Using VASP 6.6.1 with PBE, the workflow calculates the minimum optical phonon frequency of 10 crystals of the Cu3Au type that contain gold one by one until it finds a value of 82.4 cm⁻¹, within 2.0 cm⁻¹.

The following table gives the mean nearest-neighbour distance of the candidates, taken from calculations made earlier.

```
candidate  mean nearest-neighbour distance (Å)
AuPt3                                   2.8365
NiAu3                                   2.8415
Au3Pd                                   2.8998
Ag3Au                                   2.9304
CdAu3                                   2.9726
Cu3Au                                   2.6738
CuAu3                                   2.8603
AuPd3                                   2.8248
Zn3Au                                   2.8007
Ni3Au                                   2.6157
```

Earlier results for crystals of the Cu3Au type that contain gold indicate that a larger mean nearest-neighbour distance mostly goes with a lower minimum optical phonon frequency, and the workflow uses this to choose among the candidates.

The search starts with CuAu3, and the calculation gives 78.0 cm⁻¹. The result falls short of the target, so the search moves to AuPt3, whose mean nearest-neighbour distance of 2.8365 Å is smaller. It gives 107.2 cm⁻¹. The linear estimate from the last two results is a mean nearest-neighbour distance of about 2.8567 Å. Among those left, NiAu3 lies closest (2.8415 Å) and gives 81.8 cm⁻¹. This crystal is therefore the one the search was looking for, and the search ends after three runs.